Our task concerns WMoSe3S (P3m1). We look for the biaxial strain in the (0001) plane at which its strain normal to the plane is -1.07 %, within 0.10 %. The calculations use PBE+D3(BJ) and run in VASP 6.6.1. Keep in mind that only a few settings are available. They are -3, -1.5, +1.5 and +3 %.

The first run is at -1.5 %. It gives 0.58 %. The current value is too high. Here the physics helps, since a crystal that is stretched in a plane usually gets thinner across it. The next setting is therefore +3 %. It gives -1.11 %. The result is close enough to the target of -1.07 %. We can stop the search now.